Runs with PBEsol in VASP 6.6.1 determine at which biaxial strain in the (010) plane the density of Cu4Ag3Pt (Pmm2) equals 11.485 g/cm³, within 0.008 g/cm³. The available runs cover -0.75, 0, +0.75 and +1.5 % and no other settings.

At 0 %, the first calculation yields 11.583 g/cm³. Because stretching a crystal usually lowers its density, a result that is too high points to +0.75 % as the next setting. That run gives 11.525 g/cm³. From a linear estimate on the last two points, the target lies at about +1.27 %. The run at the nearest setting, +1.5 %, gives 11.481 g/cm³. This value falls within the tolerance, and the search concludes.